The task is to find which of 13 crystals of space group R3 has a band gap of 6.39 eV, to within 0.20 eV. Calculations with HSE06 in VASP give the band gap of one candidate at a time. Before these calculations, the crystal structures had been relaxed with PBEsol.

The following table gives the known mean atomic mass of all candidates.

\begin{tabular}{lr}
\hline
candidate & mean atomic mass (u) \\
\hline
Hf3Si3N8 & 52.3 \\
SnSb2O6 & 50.9 \\
Cr2AlCuSe6 & 66.8 \\
PbSb2O6 & 60.7 \\
Mg2SiSnO6 & 29.1 \\
ScAl2GaO6 & 26.5 \\
Y2AlGaO6 & 37.1 \\
ScFeBi2O6 & 61.5 \\
MgTi2NiO6 & 27.5 \\
Cr2GaCuSe6 & 71.1 \\
Sc3BiO6 & 44.0 \\
Cr2InCuSe6 & 75.6 \\
Ti2GaCuO6 & 32.5 \\
\hline
\end{tabular}

Earlier results for crystals of space group R3 show that those with a higher mean atomic mass mostly have a smaller band gap, and this guides the choice of the next candidate. A calculation for Sc3BiO6, the first candidate, yields 4.18 eV. That is too low, so the next candidate has a lower mean atomic mass: ScAl2GaO6, at 26.5 u. It gives 6.48 eV. With this result, the search has found the crystal it looks for.